Determination of the strain along [010] under uniaxial stress yielding a specified density for ZrHfTi2Si4Ge4 (C222)

For ZrHfTi2Si4Ge4 (C222), the strain along [010] under uniaxial stress that brings the density to 6.654 g/cm³ within 0.006 g/cm³ was sought through calculations with r2SCAN in VASP. Runs are restricted to the settings -1.5, -0.75, 0, +0.75 and +1.5 %.

A first run was made at +1.5 % and gave 6.562 g/cm³. The result up to this point was too low. This, together with the fact that stretching a crystal usually lowers its density, led to +0.75 % being calculated next, and 6.596 g/cm³ was obtained. According to a straight line through the two latest results, the target lies at about -0.53 %. At -0.75 %, the nearest possible setting, 6.657 g/cm³ was obtained. With this, the target was reached to within the tolerance after three runs in total.